Among 11 films that contain silicon, the target is a surface energy of 1.947 J/m² to within 0.020 J/m². Calculations use PBE in CP2K and treat one candidate at a time. The table below lists the mean nearest-neighbour distance of every candidate, taken from earlier calculations.

| candidate | crystal structure | film | mean nearest-neighbour distance (Å) |
|---|---|---|---|
| WSi2(0001) | P6_422 | 8.9 Å | 2.50 |
| CoNiSi2(100) | P2_1 | 8.8 Å | 2.28 |
| NbSiGeC(11-20) | P3m1 | 7.3 Å | 2.11 |
| NbSi2(0001) | P6_422 | 6.6 Å | 2.59 |
| SrSiN2(010) | P2_1/c | 7.3 Å | 1.91 |
| PtSi(001) | Pnma | 8.9 Å | 2.42 |
| TiVSi4(010) | Amm2 | 3.5 Å | 2.44 |
| ZrTiSi2(010) | P2_1/m | 3.7 Å | 2.54 |
| Ni2SiGe(010) | P2_1/m | 5.1 Å | 2.29 |
| MoSi2(0001) | P6_222 | 8.8 Å | 2.50 |
| Hf2Si3Ge(100) | C2 | 8.8 Å | 2.61 |

Within films that contain silicon, earlier results link a larger mean nearest-neighbour distance to a higher surface energy in most cases. Candidates are chosen with this in mind.

Candidate 1, SrSiN2(010), yields 1.442 J/m². The result falls short of the target. Moving to a larger mean nearest-neighbour distance, we take CoNiSi2(100) (2.28 Å), which gives 1.952 J/m². This crystal fits the requirement within the tolerance, which completes the search after two runs.